Exercise: at which biaxial strain in the (001) plane does the minimum optical phonon frequency of C (diamond) reach 1253.7 cm⁻¹, within 4.0 cm⁻¹? We answer this with PBEsol calculations in VASP. Consider only -2, -1, +1 and +2 %, since runs at any other setting are not possible here.

Start with -1 %. The result is 1324.0 cm⁻¹. The result exceeds the target. With only one run the direction is unknown, so we calculate at +1 % as well and obtain 1280.8 cm⁻¹.

From the last two runs, a linear estimate gives +2.3 %. The run at the nearest setting, +2 %, yields 1255.1 cm⁻¹. This meets the target of 1253.7 cm⁻¹ within the tolerance. The search ends after three runs.